At what share of Cd replaced by Mg does CdF2 (fluorite) reach a mean nearest-neighbour distance of 2.1574 Å, to within 0.0090 Å? I run PBEsol calculations in CP2K to answer that. I can run the calculations at 0, 25, 50, 75 and 100 % and at no other settings.

Starting at 50 %, I get a value of 2.2241 Å. The value is too high. With only one run I cannot tell the direction, so I try 75 % next and get 2.1964 Å.

The last step goes the right way but not far enough, so I move on to 100 %. It gives 2.1559 Å. This lies within the tolerance, so I stop the search. Interpolating between the runs, exactly 2.1574 Å would come at about 99.1 %.